Among 16 sodium-doped crystals that contain oxygen, we seek one with a change in volume per atom of 1.550 % (within 0.100 %). Candidates are calculated singly, with r2SCAN in VASP 6.6.1, until one meets this. Earlier calculations give the distance to the site's neighbours for every candidate, as set out in the following table.

| candidate | crystal structure | defect | mean distance to neighbours (Å) |
|---|---|---|---|
| K2CaC2O6 | R-3m | Na-doped, cell of 44 atoms | 2.9015 |
| Ag3SO4F | P-43m | Na-doped, cell of 36 atoms | 2.3840 |
| Si2N2O | Cmc2_1 | Na-doped, cell of 30 atoms | 2.3290 |
| KLaTi2O6 | P4/mmm | Na-doped, cell of 40 atoms | 2.8123 |
| K3NbO8 | I-42m | Na-doped, cell of 48 atoms | 2.6846 |
| KBrO3 | R3m | Na-doped, cell of 35 atoms | 2.8792 |
| Ba2ZrHfO6 | P4/mmm | Na-doped, cell of 30 atoms | 2.9964 |
| LiNbO2 | P6_3/mmc | Na-doped, cell of 32 atoms | 2.2016 |
| MgO | rock salt | Na-doped, cell of 32 atoms | 2.2101 |
| Ba2ZrTaO6 | P4/mmm | Na-doped, cell of 30 atoms | 2.9418 |
| CaRuO3 | P6_322 | Na-doped, cell of 30 atoms | 2.4082 |
| KLaHf2O6 | I-42m | Na-doped, cell of 40 atoms | 3.1280 |
| Sr3Sc2O6 | I4/mmm | Na-doped, cell of 33 atoms | 2.6646 |
| Ba2TaGaO6 | Fm-3m | Na-doped, cell of 40 atoms | 2.8451 |
| RuO2 | P4_2/mnm | Na-doped, cell of 24 atoms | 2.1911 |
| ZrO2 | P4_2/nmc | Na-doped, cell of 24 atoms | 2.3834 |

Since earlier results for sodium-doped crystals that contain oxygen show the change in volume per atom mostly to be smaller when the distance to the site's neighbours is larger, the candidates are chosen with this in mind.

First, Na-doped Ba2ZrTaO6 is calculated, giving -1.335 %. The result is below the target. We therefore move to a smaller distance to the site's neighbours and take Na-doped Si2N2O (2.3290 Å), which gives 1.615 %. The result fits the target, so this is the crystal in question. In all, two runs were made.